Which of 11 crystals of space group R3m has a mean nearest-neighbour distance of 1.980 Å, within 0.030 Å? To answer this, we calculate the mean nearest-neighbour distance of one candidate after another with PBEsol in VASP.

The known values of the mean atomic mass for the candidates are given in the following table.

```
candidate        mean atomic mass (u)
Al3In2AsP4                      50.94
Cs3RbLi2In2Cl12                 57.66
AlIn6Sb7                       112.02
Ti4MoC2N3                       35.35
GaCuTe2                         97.12
Fe3Co3Si2                       50.06
MgPbSe2                         97.36
Sr4GeTe4Se                     101.25
AlGa3TlAs5                      81.51
CaTiO3                          27.19
Al6InSb5P2                      67.68
```

Since earlier results for crystals of space group R3m show that a higher mean atomic mass mostly accompanies a larger mean nearest-neighbour distance, we let the mean atomic mass guide the choice. Starting with Cs3RbLi2In2Cl12, we obtain 2.738 Å. The result exceeds the target. We therefore turn to Ti4MoC2N3, whose mean atomic mass is lower at 35.35 u, and obtain 2.111 Å. A straight line through the last two results puts the target at a mean atomic mass of about 30.69 u. Of the remaining candidates, CaTiO3 comes nearest (27.19 u), and it gives 1.978 Å. This meets the requirement, and the search is complete after three runs.